## A target minimum optical phonon frequency among crystals that contain indium

The aim is to find, among 13 crystals that contain indium, a crystal whose minimum optical phonon frequency comes to 76.5 cm⁻¹ within 2.0 cm⁻¹. The minimum optical phonon frequency of one candidate at a time is calculated with PET-MAD-S 1.6 in UPET. Earlier calculations supply the bulk modulus of the candidates, and the table below gathers these values.

```
candidate   structure  bulk modulus (GPa)
Ga3InSb2P2        R3m                  58
Y2Sc2InN5        Immm                 170
Al2GaInSb4        R3m                  48
Ga2InAg3C3      P-62m                 107
LiInPtSn        F-43m                  90
GaIn2P3          Imm2                  69
AlIn4Sb2P3        R3m                  56
YSc2InN4       I4/mmm                 182
InCu2Au        P4/mmm                 112
InAuPd2Sn        P3m1                 107
Sc6InN7          R-3m                 198
YIn5N6           P31m                 130
AlInAs2         P-4m2                  63
```

Since earlier results for crystals that contain indium show that those with a higher bulk modulus mostly also have a higher minimum optical phonon frequency, the bulk modulus served as a guide in choosing the next candidate. The search begins with Y2Sc2InN5, and the calculation gives 92.2 cm⁻¹. Since the value lies above the target, the search moves to a lower bulk modulus and takes InCu2Au (112 GPa), which yields 74.8 cm⁻¹. This crystal is therefore the one the search was looking for, found after two runs.